This section searches for the biaxial strain in the (10-10) plane that gives BN (wurtzite) a strain normal to the plane of -0.19 %, within 0.04 %, using PBEsol in VASP 6.6.1. In this workflow the setting can take the values -2, -1, +1 and +2 % and nothing in between.

We start at -1 % and obtain 0.22 %.

The current value is too high. Since a crystal that is stretched in a plane usually gets thinner across it, the next setting has to lie on the side that corrects this, which is +1 %. It gives -0.21 %.

Since this is close enough to -0.19 %, within the tolerance, no further runs are needed. The search took two runs in total.

If one interpolates between the runs, -0.19 % itself falls at about +0.91 %.